### Search over biaxial strain in the (100) plane for the target maximum zone-centre phonon frequency without LO shift of SiGe3 (P-4m2)

This memo records a search for the biaxial strain in the (100) plane at which SiGe3 (P-4m2) has a maximum zone-centre phonon frequency without LO shift of 405.41 cm⁻¹, within 1.00 cm⁻¹, using r2SCAN in the unnamed code. Runs are available only at the following settings: -3, -2, -1 and 0 %.

At 0 %, the first result is 402.63 cm⁻¹. The first run used an end setting of the range and the result was too low. Only settings on one side remain. The next run uses -2 %, which gives 416.92 cm⁻¹. Between -2 % and 0 % the result crosses the target. The run at -1 % gives 408.43 cm⁻¹. The results for the adjacent settings -1 % and 0 % enclose 405.41 cm⁻¹, yet each lies outside the tolerance. The closest result belongs to 0 % and amounts to 402.63 cm⁻¹. Joining the two results by a straight line gives an estimate of about -0.5 % for the target.